Calculations with PBEsol in Quantum ESPRESSO are used to search 12 crystals of space group P1 for one whose band gap comes to 1.04 eV, allowing a deviation of 0.10 eV, with one candidate calculated at a time.

The table below lists the candidates together with their mean atomic mass, which is already known.

| candidate | mean atomic mass (u) |
|---|---|
| Hf3Si2Ge2SnO16 | 46 |
| In10SbAs6P3 | 91 |
| ScInSiGeO7 | 34 |
| AlGa3Pb2O8 | 56 |
| ZnHg4Te5 | 151 |
| K2Li8TaNbO10 | 26 |
| ScAl6Ga4InN12 | 32 |
| Ti3GeN4O2 | 30 |
| In4BiAsP2 | 101 |
| ZrSi3Ge5Pb | 75 |
| AlGa2As2P | 58 |
| MgZn2CdO4 | 41 |

For crystals of space group P1, earlier results indicate that a higher mean atomic mass mostly comes with a smaller band gap. This relation is used to direct the search.

1. The first crystal calculated is Hf3Si2Ge2SnO16, which gives 3.67 eV.
2. The result lies above the target, so the next candidate should have a higher mean atomic mass. This is In4BiAsP2, whose mean atomic mass is 101 u, and it yields 0.00 eV.
3. A linear estimate from the two latest results gives a mean atomic mass of about 85 u for the target, and In10SbAs6P3, which at 91 u comes nearest among the remaining crystals, gives 0.00 eV.
4. Because the value is below the target, ZrSi3Ge5Pb is tried next, since its mean atomic mass of 75 u is lower. It returns 0.00 eV.
5. With the value too low, the next choice is AlGa3Pb2O8, which has a lower mean atomic mass of 56 u and gives 3.55 eV.
6. Drawing a straight line through the two most recent results places the target near a mean atomic mass of 69 u, so AlGa2As2P, the closest of those left at 58 u, is calculated next and yields 1.18 eV.

After six runs, the search ends without a match. Taken together with the rule that guided the selection, the results so far place the wanted crystal at a mean atomic mass between 58 u and 75 u, yet none of the candidates still untried falls within that interval. The closest result obtained was that of AlGa2As2P, at 1.18 eV.